# Finding the pressure that gives BaCa2Ti3O9 (Cmmm) a target mean nearest-neighbour distance

The target is a mean nearest-neighbour distance of 2.0730 Å (within 0.0010 Å) for BaCa2Ti3O9 (Cmmm). Calculations with r2SCAN in VASP locate the required pressure. Within this study, simulations are restricted to 0, 1.5, 3, 4.5 and 6 GPa.

We start at 0 GPa and obtain 2.0934 Å. Physical reasoning sets the next step: pressure usually brings the atoms closer together. As the value is too high, the search continues at 3 GPa and obtains 2.0828 Å. A straight line through the last two runs reaches the target near 5.8 GPa. The nearest available setting, 6 GPa, gives 2.0728 Å. This lies within the tolerance of the target, so the search ends after three runs.